## Strain normal to the plane of MoSeS (P-6m2) as a function of biaxial strain in the (0001) plane

The strain normal to the plane of MoSeS (P-6m2) was to be brought to −0.875 %, within 0.090 %, by choice of the biaxial strain in the (0001) plane. The runs used LDA in GPAW. Runs were possible only at the following settings: -2, -1, +1 and +2 %.

At −1 %, the first run gave 0.470 %. The result up to this point was too high, and a crystal that is stretched in a plane usually gets thinner across it. The search therefore went on with +2 %, which gave −0.900 %. With this the target was reached within the tolerance. The search took two runs in total. Interpolating between the runs gave about +1.95 % for exactly −0.875 %.